Goal: a phonon-limited resistivity at 300 K of 21 μΩ cm, within 3 μΩ cm, among 12 crystals of two elements. Candidates are calculated singly with PBEsol in the unnamed code.

Before the search, the Drude plasma energy of each candidate is known from previous calculations, as listed below.

```
candidate    structure  Drude plasma energy (eV)
LiPd         CsCl type                      7.16
NbN                 Cm                      2.67
YIr2       cubic Laves                      2.47
SrPd5           P6/mmm                      4.73
RhRu              P3m1                      7.75
Al3Ni2           P-3m1                      5.38
NiH          rock salt                      5.80
WC             WC type                      3.31
Al5Ag             P2/m                      8.85
Ni2B            I4/mcm                      4.94
AlAg              Pmmn                      6.48
TiMo3             P2/m                      6.60
```

For crystals of two elements, earlier results link Drude plasma energy and phonon-limited resistivity at 300 K: where the Drude plasma energy is higher, the phonon-limited resistivity at 300 K is mostly lower. This trend guides the choice.

First comes NiH, whose phonon-limited resistivity at 300 K is 4 μΩ cm.

The result is too low. With a lower Drude plasma energy of 4.73 eV, SrPd5 is next and gives 19 μΩ cm.

This is the crystal sought. It was found after two runs.